We want the biaxial strain in the (010) plane at which YTlSeO (Pmm2) has a minimum direct gap of 1.29 eV, within 0.01 eV. To find it, runs are made with PBEsol in SIESTA. The crystal structures had been relaxed beforehand with another method, PBE. Only the settings -0.8, 0, +0.8 and +1.6 % are available for calculation.

A first calculation at 0 % yields 1.32 eV.

Too high, then. Since one run alone does not indicate the direction, we make a second at +1.6 % and obtain 1.26 eV.

A straight line through the last two runs reaches the target at about +0.80 %. The nearest available setting is +0.8 %, which gives 1.29 eV.

Since this is close enough to 1.29 eV, the search ends at this point.